Crystals of four elements: looking for a chosen effective hole mass

The aim is a crystal with an effective hole mass of 0.46 mₑ, within 0.07 mₑ, chosen from 9 crystals of four elements. Candidates are calculated one by one with r2SCAN in VASP 6.6.1. Before these calculations, the structures had been relaxed with another method, namely LDA.

The table below lists the band gap of every candidate, taken from earlier calculations.

```
candidate          band gap (eV)
YGaBiN3 (P3m1)             0.774
AlGa5AsP5 (Cm)             0.849
ScGa2InO6 (P-3m1)          2.943
HfGeSn2O8 (Cmm2)           2.763
AlGaSbAs (P3m1)            0.831
ZrSnPb2O6 (P4mm)           2.816
TaMnAlCo (F-43m)           0.472
MgZnGe2O6 (R3)             3.907
Zn2Cd2Te3Se (R3m)          0.763
```

Among crystals of four elements, a larger band gap has mostly gone with a larger effective hole mass in earlier results, so I let that steer the search.

1. To begin, I calculate MgZnGe2O6 and obtain an effective hole mass of 2.09 mₑ.
2. Since the value lies above the target, I choose a crystal with a smaller band gap. This is AlGa5AsP5 (0.849 eV), which gives 0.25 mₑ.
3. The value falls short, so I look for a larger band gap and pick HfGeSn2O8, at 2.763 eV. Its result is 1.58 mₑ.

So the search finds nothing. My results, read together with the rule behind the search, put the wanted band gap between 0.849 eV and 2.763 eV, yet I have no untried candidate in that range. For reference, the closest value was the one for AlGa5AsP5, 0.25 mₑ.